The question is this. At which biaxial strain in the (010) plane does the strain normal to the plane of Ti5Ir6Mo (Pm) reach -1.27 %, within 0.10 %? Calculations with PBEsol in the unnamed code will answer it. Runs are possible at -1.5, -0.75, +0.75 and +1.5 %, and at no other setting.

The first run, at +0.75 %, gives -0.66 %.

So far the result is too high. It is known that a crystal that is stretched in a plane usually gets thinner across it. The search therefore moves to +1.5 %. The value there is -1.31 %.

The result is close enough to -1.27 %. The search is complete after two runs.